### Target change in volume per atom among lanthanum-doped crystals

We want to find, among 14 lanthanum-doped crystals, one with a change in volume per atom of -1.27 %, give or take 0.20 %. Candidates are calculated one after another with PET-OMat-S in UPET 0.3.1. Earlier calculations provide the distance to the site's neighbours for every candidate, shown here.

| candidate | crystal structure | defect | mean distance to neighbours (Å) |
|---|---|---|---|
| SrPt2 | cubic Laves | La-doped, cell of 24 atoms | 3.290 |
| GdBi2IO4 | P4/mmm | La-doped, cell of 32 atoms | 2.508 |
| BaSrNb2O6 | Fm-3m | La-doped, cell of 40 atoms | 2.870 |
| CdPt3 | Cu3Au type | La-doped, cell of 32 atoms | 2.939 |
| Ba2SiTe4 | P2_1/m | La-doped, cell of 28 atoms | 3.363 |
| MoN | P6_3mc | La-doped, cell of 32 atoms | 2.392 |
| MgHfTiO5 | C2/m | La-doped, cell of 48 atoms | 2.374 |
| ZrO2 | rutile | La-doped, cell of 24 atoms | 2.354 |
| TiPtGe | half-Heusler | La-doped, cell of 24 atoms | 2.795 |
| CaPbH4 | Pmn2_1 | La-doped, cell of 24 atoms | 2.421 |
| BaBiO3 | C2/m | La-doped, cell of 30 atoms | 2.460 |
| YN | rock salt | La-doped, cell of 54 atoms | 2.531 |
| TiNiSn | half-Heusler | La-doped, cell of 24 atoms | 2.731 |
| Y2TaNbO8 | C2 | La-doped, cell of 24 atoms | 2.475 |

Among lanthanum-doped crystals, a larger distance to the site's neighbours has mostly gone with a smaller change in volume per atom in earlier results. We use this to choose the next candidate.

1. A first calculation, for La-doped TiNiSn, yields a change in volume per atom of 4.79 %.
2. The result is too high. Choosing a larger distance to the site's neighbours, we take La-doped SrPt2, whose distance to the site's neighbours is 3.290 Å, and get -0.09 %.
3. Too high, then, so we look for a larger distance to the site's neighbours and pick La-doped Ba2SiTe4 (3.363 Å). The result is -1.72 %.

Across three runs, nothing turned up. The results and the search rule together point to a distance to the site's neighbours somewhere between 3.290 Å and 3.363 Å, and no remaining candidate has a value there. Of those calculated, La-doped Ba2SiTe4 came closest, with -1.72 %.